## Search among films that contain tellurium for a target ionisation energy

The aim was to find which of 12 films that contain tellurium had an ionisation energy of 5.757 eV, within 0.040 eV. The ionisation energy was calculated for one candidate at a time with MS2 in VASP 6.6.1. All crystal structures came from an earlier relaxation with PBE.

Before the search, the band gap of each candidate was already known from earlier calculations:

| candidate | crystal structure | film | band gap (eV) |
|---|---|---|---|
| MgTe(10-10) | NiAs type | 18.3 Å | 1.40 |
| Ge2TeS(010) | Cm | 4.0 Å | 1.17 |
| GeTe(11-20) | R3m | 12.7 Å | 0.68 |
| NaScTeS(11-20) | R3m | 6.0 Å | 1.27 |
| TeO2(010) | P2_12_12_1 | 10.2 Å | 3.03 |
| Cd2TeSe(11-20) | P3m1 | 6.8 Å | 1.91 |
| CdTe(110) | zinc blende | 11.7 Å | 1.49 |
| Ge3TeSeS(010) | Cm | 10.0 Å | 0.75 |
| GeSnTeSe(11-20) | R3m | 8.5 Å | 0.79 |
| MgZnCd2Te4(010) | Cm | 11.5 Å | 1.85 |
| NaAuTe(11-20) | P6_3/mmc | 4.7 Å | 0.70 |
| Cd3TeSe2(110) | – | 13 Å, Te at the surface | 1.10 |

The choice of the next candidate was guided by earlier results for films that contain tellurium: in these, a larger band gap was mostly found together with a higher ionisation energy.

First, Cd3TeSe2(110) was calculated, giving 5.406 eV.

Since the value was too low, CdTe(110) was calculated next, as its band gap of 1.49 eV was larger. The result was 5.425 eV.

Being too low, this pointed to a crystal with a larger band gap. The choice was MgZnCd2Te4(010), with 1.85 eV, and it gave 5.547 eV.

To raise the value, a larger band gap was needed. Cd2TeSe(11-20), with a band gap of 1.91 eV, came next and gave 5.763 eV.

This crystal met the target of 5.757 eV and was therefore the one sought.